Finding a crystal with a given longitudinal speed of sound among crystals that contain carbon

Here we search 11 crystals that contain carbon for one whose longitudinal speed of sound comes to 7.776 km/s within 0.100 km/s. Calculations with PET-OMat-S in UPET are run for one candidate at a time. We do not need to calculate the mean atomic mass, because it is already known for all candidates, and the table lists it.

| candidate | mean atomic mass (u) |
|---|---|
| Hf2TaNbWC5 (Cm) | 87.5 |
| TaV4WC6 (P-6) | 53.4 |
| VTlC2 (R3m) | 69.8 |
| Zr3HfC2N2 (Pmm2) | 63.0 |
| ZrNb5CN5 (P3m1) | 53.2 |
| TiSiC2 (R3m) | 25.0 |
| Hf2NbCN2 (P3m1) | 81.7 |
| TiTa2Nb3C6 (Pm) | 63.4 |
| Zr3TaC4 (R-3m) | 62.8 |
| Hf2NbCN2 (Imm2) | 81.7 |
| NbVC2 (Fd-3m) | 42.0 |

Our choice was guided by earlier results for crystals that contain carbon, which show that those with a higher mean atomic mass mostly have a lower longitudinal speed of sound. Our first choice is TiSiC2, with a calculated longitudinal speed of sound of 8.706 km/s. Since we are above the target, we look for a higher mean atomic mass. For NbVC2 it is 42.0 u, and the result is 8.634 km/s. This is too high, so we next take a crystal with a higher mean atomic mass: TaV4WC6, whose mean atomic mass is 53.4 u. It gives 7.716 km/s. That matches the target of 7.776 km/s, and so this crystal is the one sought. The search took three runs in total.